Task: among 12 crystals of space group Pnma, find one whose band gap is 5.0 eV, within 0.2 eV. Candidates are computed one after another. We use LDA in GPAW. A separate relaxation with r2SCAN gave the crystal structures. Below, each candidate appears with its known mean atomic mass.

```
candidate  mean atomic mass (u)
GaPO4                     27.45
Li3PO4                    14.47
CdTiO3                    41.65
CaGaPt                   101.63
IrGe                     132.43
YGaO3                     41.33
Al2SiO5                   20.26
SnS                       75.38
GaIr                     130.97
CaCl2                     36.99
ZrPtSi                   104.80
Li3VO4                    16.97
```

Among crystals of space group Pnma, a higher mean atomic mass mostly goes with a smaller band gap. Earlier results show this. We use it to pick the next candidate.

First candidate: ZrPtSi, with a band gap of 0.0 eV. The value falls short of the target. We pick a lower mean atomic mass. Li3PO4 has 14.47 u and yields 5.9 eV. The linear estimate from the last two results is a mean atomic mass of about 28.25 u. The closest remaining candidate is GaPO4, with 27.45 u. Its result is 3.7 eV. Draw a straight line through the last two points. It meets the target near a mean atomic mass of 19.78 u. Al2SiO5 is closest, at 20.26 u, and yields 5.1 eV. This crystal meets the target of 5.0 eV. The search stops here.